**Finding the strain along [111] under uniaxial stress that gives VFeCoGe (F-43m) a chosen volume per atom**

This section looks for the strain along [111] under uniaxial stress that gives VFeCoGe (F-43m) a volume per atom of 11.786 Å³, allowing a tolerance of 0.008 Å³. The calculations were carried out with PBE in VASP. It should be said that runs could only be carried out at -2.25, -1.5, -0.75 and 0 %, and no intermediate settings were considered.

At 0 %, the first calculation gives 11.880 Å³. It is known that stretching a crystal usually gives it more volume. As the result up to this point was too high, this pointed towards −0.75 %, which gave 11.841 Å³. A linear estimate from the last two runs puts the target at roughly −1.81 %, so the next run was at −1.5 %, the closest setting available. It gives 11.803 Å³. The last step went the right way but not far enough, so the next run was further on, at −2.25 %. It gives 11.764 Å³. The search found no setting within the tolerance. The results for −2.25 % and −1.5 %, which are neighbours, lie on either side of the target of 11.786 Å³. Of these, −1.5 % is closer, with 11.803 Å³. By linear interpolation, the target would be reached at about −1.83 %.